It is to be determined at which strain along [0001] under uniaxial stress the mean nearest-neighbour distance of InAlN2 (P3m1) reaches 1.9408 Å, within 0.0008 Å. This is answered by calculations with WC in Quantum ESPRESSO. Calculations can be performed only at -4.5, -3, -1.5 and 0 %.

The initial setting is 0 %, for which the calculation gives 1.9545 Å.

Because stretching a crystal usually moves its atoms apart and the current value is too high, -3 % is chosen for the next run. It yields 1.9430 Å.

The value moved toward the target without reaching it. The setting is therefore advanced further, to -4.5 %, where 1.9390 Å is obtained.

Neither -4.5 % nor -3 % gives a result within the tolerance, although the target of 1.9408 Å lies between their results and no setting exists between them. The nearest result is 1.9390 Å, obtained for -4.5 %. By straight-line interpolation, the target would be reached at about -3.8 %.